# Which value of the pressure gives Rh2S3 (R-3c) the required density

The task: find the pressure at which Rh2S3 (R-3c) has a density of 6.137 g/cm³, give or take 0.010 g/cm³. Each trial is a PBE calculation run in VASP. The available settings are limited to 0, 1.5, 3 and 6 GPa.

We start at 0 GPa. The result is 6.077 g/cm³. So far the result is too low. Here it helps that pressure raises the density. Following that, we move to 3 GPa, which gives 6.201 g/cm³. A straight line through the last two runs reaches the target at about 1.5 GPa. The nearest available setting is 1.5 GPa, and it gives 6.140 g/cm³. The result falls within the tolerance, so the search is finished after three runs.